# Selecting among crystals that contain zirconium by Fermi velocity

The question is which of 9 crystals that contain zirconium has a Fermi velocity of 6.66 ×10⁵ m/s, within 0.20 ×10⁵ m/s. The Fermi velocity is calculated with OFR2 in VASP 6.6.1, for one candidate at a time. The table below lists the volume per atom of each candidate. These values come from earlier calculations.

```json
[
  {"candidate": "ZrHf2N", "structure": "Cmmm", "volume per atom (Å³)": 17.311},
  {"candidate": "ZrTe", "structure": "WC type", "volume per atom (Å³)": 23.662},
  {"candidate": "ZrTi2O", "structure": "Cmmm", "volume per atom (Å³)": 14.599},
  {"candidate": "ZrHfCN", "structure": "R3m", "volume per atom (Å³)": 12.159},
  {"candidate": "ZrTi2N", "structure": "Cmmm", "volume per atom (Å³)": 14.927},
  {"candidate": "ZrTi2C", "structure": "Cmmm", "volume per atom (Å³)": 15.698},
  {"candidate": "Zr2TiIn", "structure": "P4/mmm", "volume per atom (Å³)": 20.915},
  {"candidate": "Zr2TiZn", "structure": "P4/mmm", "volume per atom (Å³)": 19.108},
  {"candidate": "Zr2TiAl", "structure": "P4/mmm", "volume per atom (Å³)": 19.544}
]
```

Earlier results for crystals that contain zirconium show that those with a larger volume per atom mostly have a lower Fermi velocity. This guides the choice.

First, ZrHfCN is calculated. The result is 8.49 ×10⁵ m/s.

This lies above the target. A crystal with a larger volume per atom is tried next: ZrTi2C, at 15.698 Å³. The result is 2.83 ×10⁵ m/s.

By a linear estimate, the target needs a volume per atom of about 13.303 Å³. Among the remaining crystals, ZrTi2O is closest (14.599 Å³). It gives 2.96 ×10⁵ m/s.

The wanted volume per atom lies between 12.159 Å³ and 14.599 Å³, judging by the results and the rule that guided the search. No untried candidate falls in this range. The search therefore ends here, after three runs. The closest value was 8.49 ×10⁵ m/s, for ZrHfCN.